Search over pressure for a target band gap in AlGaSbAs (R3m)

For AlGaSbAs (R3m), we look for the pressure that gives a band gap of 1.696 eV within 0.010 eV, using PBE0@PBE calculations in GPAW 26.7.0. The crystal structures stem from an earlier relaxation with PBE. The setup permits runs at 0, 1, 2 and 3 GPa. No intermediate or further settings enter the calculation.

We start at 0 GPa and obtain 1.446 eV. With the first setting at the edge of the range and its value too low, the search has only one direction to go. It proceeds to 1 GPa, which gives 1.543 eV. The last two runs define a line that meets the target at roughly 2.6 GPa. We take the nearest setting, 3 GPa, and get 1.700 eV. That meets the tolerance, so no further run is needed.